## Identifying a crystal with a specified effective hole mass among crystals that contain sulfur

The effective hole mass of 9 crystals that contain sulfur is calculated one candidate after another with WC in GPAW, until one is within 0.009 mₑ of 0.432 mₑ.

For each candidate, the band gap is already known from earlier calculations and is shown in the table.

<table>
<tr><th>candidate</th><th>structure</th><th>band gap (eV)</th></tr>
<tr><td>Zn3SeS2</td><td>I-4m2</td><td>1.683</td></tr>
<tr><td>LiSbS2</td><td>P3m1</td><td>0.449</td></tr>
<tr><td>Zn3CdSe2S2</td><td>P3m1</td><td>0.697</td></tr>
<tr><td>LiGaSeS</td><td>I2_12_12_1</td><td>2.458</td></tr>
<tr><td>KLuS2</td><td>R-3m</td><td>2.120</td></tr>
<tr><td>Ca2MgS3</td><td>P-3m1</td><td>2.367</td></tr>
<tr><td>GaPSe2S2</td><td>C2</td><td>1.452</td></tr>
<tr><td>ZnAlInTe2S2</td><td>C2</td><td>0.900</td></tr>
<tr><td>CdS</td><td>wurtzite</td><td>1.057</td></tr>
</table>

The choice was guided by earlier results for crystals that contain sulfur, in which a larger band gap mostly comes with a larger effective hole mass. The first calculation is for Zn3SeS2 and gives 0.318 mₑ. Because the result is too low, Ca2MgS3 is calculated next, as its band gap of 2.367 eV is larger. It gives 0.508 mₑ. A straight line through the last two results puts the target at a band gap of about 2.093 eV. Of the crystals left, KLuS2 comes nearest, at 2.120 eV, and gives 0.475 mₑ. Based on the results and the rule used to guide the search, the crystal sought should have a band gap between 1.683 eV and 2.120 eV. None of the remaining candidates falls within these limits, so the search was stopped. The nearest value came from KLuS2 (0.475 mₑ).